GaIn4As4P (I4mm): finding the biaxial strain in the (001) plane that gives the wanted density

We look for the biaxial strain in the (001) plane at which the density of GaIn4As4P (I4mm) reaches 6.176 g/cm³, within 0.008 g/cm³, and answer this with PET-OMat-S calculations in UPET. We restrict the search to 0, +0.75, +1.5 and +2.25 %, since the setup allows runs at these settings only.

We start at 0 % and get 6.270 g/cm³.

The current value is too high, and stretching a crystal usually lowers its density. The next run therefore uses +0.75 % and returns 6.231 g/cm³.

Drawing a straight line through the last two results, we expect the target at about +1.81 %. The closest setting we can use is +1.5 %, which gives 6.173 g/cm³.

This lies within the tolerance, and the search closes after three runs.

The next table summarizes all runs described above, in the order in which we carried them out.

```
strain (%)  density (g/cm³)
0                     6.270
0.75                  6.231
1.5                   6.173
```